Using VASP 6.6.1 at the r2SCAN-L level, we search for the biaxial strain in the (100) plane at which the strain normal to the plane of Ga2Ru (Fddd) equals -1.189 % within 0.100 %. Runs could be performed exclusively at -2, -1, +1 and +2 %, and no intermediate settings were considered.

An initial calculation at +1 % yields -0.599 %. The value obtained so far is too high. Since a crystal that is stretched in a plane usually gets thinner across it, the next run used +2 %, which gave -1.193 %. This value lies within the tolerance, and the search therefore ends after two runs.